We search 10 crystals that contain iodine for an effective hole mass of 1.3 mₑ, within 0.1 mₑ, and calculate the effective hole mass for one candidate at a time with PBEsol in the unnamed plane-wave code.

The table below lists the band gap for each candidate, taken from earlier calculations.

| candidate | structure | band gap (eV) |
|---|---|---|
| Rb2IBrO6 | R3m | 3.2 |
| Cd2As3I | C2/c | 0.8 |
| CsGeI3 | R3m | 0.7 |
| KLi3Tl2I3Br3 | Cm | 2.5 |
| Cs2GePbI6 | Fm-3m | 0.7 |
| K2Ag4IBrCl4 | Pm | 1.9 |
| KTlPb2I6 | P4/mmm | 1.3 |
| Bi2IBrO2 | Pmn2_1 | 2.1 |
| CsRbPb2I6 | Pmn2_1 | 2.3 |
| ScI3O9 | P6_3 | 3.3 |

Earlier results for crystals that contain iodine show that those with a larger band gap mostly have a larger effective hole mass. I use this to guide the choice. The search opens with CsRbPb2I6, which gives 0.8 mₑ. This is below the target, so we pick a crystal with a larger band gap next: KLi3Tl2I3Br3, with a band gap of 2.5 eV. It gives 0.8 mₑ. To raise the result, we look for a crystal with a larger band gap. Rb2IBrO6, at 3.2 eV, gives 1.3 mₑ. We reach the target with Rb2IBrO6, which gives 1.3 mₑ, after three runs in total.